At which pressure does the mean nearest-neighbour distance of CdS (P6_3mc) reach 2.5619 Å, within 0.0010 Å? Calculations with PBE in Quantum ESPRESSO answer this. Runs are possible only at the following settings: 0, 0.5, 1 and 1.5 GPa.

At 0 GPa the result is 2.5702 Å.

So far the result is too high, and because pressure usually brings the atoms closer together, the search moves to 1 GPa: 2.5547 Å.

A straight line through the last two runs reaches the target at about 0.54 GPa. The nearest available setting, 0.5 GPa, gives 2.5622 Å.

The result is within the tolerance, and the search stops.